Among 14 crystals of three elements, we search for one with a minimum direct gap of 1.55 eV within 0.10 eV. Candidates are computed one by one using PBE+D3(BJ) in GPAW. Geometry relaxation had been carried out with PBEsol before these calculations.

The table below lists the known mean atomic mass of every candidate.

| candidate | structure | mean atomic mass (u) |
|---|---|---|
| Ge2CO6 | C2 | 28.14 |
| Ba2ZnSb2 | Ibam | 116.71 |
| GaInO3 | Cm | 46.51 |
| KCu3O2 | R-3m | 43.62 |
| Al5InN6 | P3m1 | 27.81 |
| BiSbO4 | C2/c | 65.79 |
| Al2SbP | P3m1 | 51.67 |
| MgCdSe2 | P3m1 | 73.66 |
| AlInO3 | R32 | 37.96 |
| Si3GeO8 | Fmm2 | 23.74 |
| Mg3Al2N4 | C2/c | 20.32 |
| Cu3AgO2 | R-3m | 55.08 |
| LiGaS2 | P-3m1 | 35.20 |
| MgZnTe2 | P3m1 | 86.22 |

Guided by earlier results for crystals of three elements, in which a higher mean atomic mass mostly accompanies a smaller minimum direct gap, the search picks candidates accordingly.

1. We begin with Al2SbP, obtaining 0.29 eV.
2. Next is Si3GeO8, whose mean atomic mass of 23.74 u is lower. Its result is 4.79 eV.
3. Next comes KCu3O2, whose mean atomic mass of 43.62 u is closest to the linear estimate of 43.85 u. Its result is 1.56 eV.

Since this agrees with the target of 1.55 eV, the search ends with this crystal.